This search asks which biaxial strain in the (001) plane gives NaF (rock salt) a band gap of 6.31 eV, to within 0.02 eV. Each step is a PBEsol calculation in Elk. All calculations start from crystal structures that r2SCAN has already relaxed. Each candidate setting must come from this list: -2, -1, 0, +1 and +2 %.

A first calculation at 0 % yields 6.39 eV. This exceeds the target. A second setting, +2 %, tells us more: it gives 6.21 eV. A linear estimate places the target around +0.9 %. We take the nearest setting, +1 %, and obtain 6.30 eV. The value falls inside the tolerance around the target, which ends the search after three runs.